Target: a volume per atom of 24.217 Å³ for SnSeS (P3m1), within 0.040 Å³. Variable: biaxial strain in the (0001) plane. Method: PBE+D3(BJ) in VASP. Only the following settings are available: -1.6, -0.8, 0, +0.8 and +1.6 %.

A first calculation at -0.8 % yields 23.834 Å³. Because stretching a crystal usually gives it more volume and the current value is too low, the next setting to try is 0 %. This yields 24.034 Å³. Draw a straight line through the last two results. It meets the target at roughly +0.73 %. Next run: +0.8 %, giving 24.220 Å³. The result is close enough to the target 24.217 Å³. No further run is needed.

Below is every run from the text above, in the order of calculation.

```
strain (%)  volume per atom (Å³)
-0.8                      23.834
0                         24.034
0.8                       24.220
```